We now ask which of 11 films with (11-20) faces has a surface energy of 2.171 J/m², within 0.090 J/m², calculating the surface energy for one candidate at a time with PBE in the unnamed code. From earlier calculations we already know the mean nearest-neighbour distance of each candidate, as listed in the following table.

| candidate | crystal structure | film | mean nearest-neighbour distance (Å) |
|---|---|---|---|
| Nb3CN2(11-20) | P-6m2 | 9.0 Å | 2.1513 |
| Al4BiSbAs2(11-20) | R3m | 8.5 Å | 2.5336 |
| MnZn4Se5(11-20) | R3m | 8.2 Å | 2.4368 |
| Mg4Te3Se(11-20) | P3m1 | 9.0 Å | 2.6793 |
| HfTaNb2N4(11-20) | P3m1 | 7.5 Å | 2.1084 |
| In2CO(11-20) | R3m | 7.4 Å | 2.1499 |
| Co2Ni3Cu2(11-20) | R3m | 5.0 Å | 2.4040 |
| Ti3NbAl2C2(11-20) | P3m1 | 6.1 Å | 2.2184 |
| CaSi2(11-20) | R-3m | 7.8 Å | 2.5303 |
| HfMoN2(11-20) | P-6m2 | 7.3 Å | 2.0732 |
| WSi3C4(11-20) | P3m1 | 7.8 Å | 1.8598 |

Among films with (11-20) faces, a larger mean nearest-neighbour distance has mostly gone together with a lower surface energy in earlier results. We use this trend to decide which candidate to try next.

Our first choice is Mg4Te3Se(11-20), for which we obtain 0.278 J/m².

Since the value is too low, the search turns to a smaller mean nearest-neighbour distance, choosing Nb3CN2(11-20) (2.1513 Å). It gives 2.707 J/m².

The straight line through the two most recent results reaches the target at a mean nearest-neighbour distance of about 2.2678 Å. Choosing the nearest remaining crystal, Ti3NbAl2C2(11-20) with 2.2184 Å, we find 2.442 J/m².

As the last result is too high, we pick Co2Ni3Cu2(11-20), whose mean nearest-neighbour distance of 2.4040 Å is larger, and find 2.124 J/m².

The result lies close enough to the target of 2.171 J/m², and this crystal is therefore the one sought.